We seek the biaxial strain in the (010) plane at which the minimum direct gap of WMo3Se8 (Pmm2) equals 1.497 eV to within 0.007 eV. The calculations use HSE06@PBE as implemented in GPAW. The geometries were taken from a preceding relaxation with r2SCAN+rVV10. Runs are limited to -1.5, -0.75, 0, +0.75 and +1.5 %, and no intermediate settings are available.

Starting at 0 %, we obtain 1.583 eV. Because this is above the target and one run cannot show the trend, a second run at +0.75 % is needed. It yields 1.628 eV.

A linear estimate from the last two results places the target near -1.43 %. We therefore run at -1.5 %, the closest available setting, and obtain 1.494 eV. This agrees with the target of 1.497 eV within the tolerance, and the search ends after three runs.